# Adjustment of strain along [001] under uniaxial stress to set the density of Ca3Pb (Cu3Au type)

Problem: find the strain along [001] under uniaxial stress at which the density of Ca3Pb (Cu3Au type) reaches 4.381 g/cm³ within 0.004 g/cm³. The density is calculated with PET-OMAD-S in UPET. The set of permitted settings is restricted to -1.6, -0.8, 0, +0.8 and +1.6 %.

The first run, at 0 %, gives 4.362 g/cm³. It is known that stretching a crystal usually lowers its density. With the present value too low, the next run uses −0.8 % and gives 4.382 g/cm³. The tolerance is met, and no further runs are needed. The search took two runs.